Which of the crystals that contain titanium came closest to the wanted mean nearest-neighbour distance

In this example we had 14 crystals that contain titanium and wanted to find one with a mean nearest-neighbour distance of 2.65 Å, within 0.02 Å. We calculated the mean nearest-neighbour distance with MACE-MPA-0 in MACE 0.3.16, one candidate at a time.

We already had the mean atomic mass of all candidates, as shown in the table below.

```
candidate	structure	mean atomic mass (u)
CaTi3O6	P4/mmm	28
ZrTiSi2	Pm	49
Ti2WMoC2N2	Pm	53
HfTiSiGeO8	I-4m2	38
La2MgTiO6	R-3	45
ZrTiS4	Cmmm	45
TiCu	P3m1	56
TiTa2Nb2N5	C2/m	67
La3TiAl2O9	Cmmm	44
Na2Ti2Sb2O	I4/mmm	57
Ba2CaTi3O9	Cmmm	40
TiNbPC	P4/mmm	46
Ca2TiRuO6	Pmm2	33
TiCrCN	Cm	31
```

We used a trend seen in earlier results for crystals that contain titanium: those with a higher mean atomic mass mostly had a larger mean nearest-neighbour distance. This guided which candidate we picked. As the first candidate we took CaTi3O6. The result was 2.09 Å. The result was below the target. We therefore picked ZrTiSi2, with a higher mean atomic mass of 49 u, and got 2.53 Å. A straight line through the last two results gave about 55 u for the mean atomic mass we needed. The closest candidate still available was TiCu, at 56 u, and it gave 2.66 Å. This crystal met the target of 2.65 Å within the tolerance, so we stopped.